I was looking for one among 14 crystals of two elements with a maximum instantaneous d-shell moment of 1.57 μB, to within 0.08 μB. Each candidate was calculated in turn in w2dynamics 1.1.5 on the bands of Quantum ESPRESSO 7.5 using PBEsol+DMFT. The geometries came from an earlier relaxation with r2SCAN. The DMFT results are for the paramagnetic state at 600 K. Earlier calculations had given the maximum lasting d-shell moment for every candidate, listed below.

```
candidate           max. lasting moment of a d shell (μB)
MoC (P6_3/mmc)                                      0.099
RuSi (CsCl type)                                    0.000
Ti2N (I4_1/amd)                                     0.101
TiTa (P4/nmm)                                       0.313
TaPd (P4/nmm)                                       0.000
Nb2V (I4/mmm)                                       0.451
PtRh (P4/mmm)                                       0.205
Mn3Si (Cu3Au type)                                  2.367
V2Ga (I4/mmm)                                       0.306
V2S5 (C2/c)                                         1.955
Mn2N (P-31m)                                        2.626
CuO (P4_2/mmc)                                      0.830
TaPd2 (I4/mmm)                                      0.015
TiGe2 (Fddd)                                        0.106
```

Earlier results for crystals of two elements showed that those with a larger maximum lasting d-shell moment mostly had a larger maximum instantaneous d-shell moment, so I used that to guide the choice. The first candidate was Nb2V, and its maximum instantaneous d-shell moment came out as 1.92 μB. Since the value was too high, I went for RuSi, with a smaller maximum lasting d-shell moment of 0.000 μB. It came out at 1.40 μB. Joining the last two results with a straight line gave about 0.147 μB for the maximum lasting d-shell moment needed. I picked TiGe2 (0.106 μB), the nearest one left, and got 1.64 μB. The result was within the tolerance, so the search among the crystals ended here after three runs.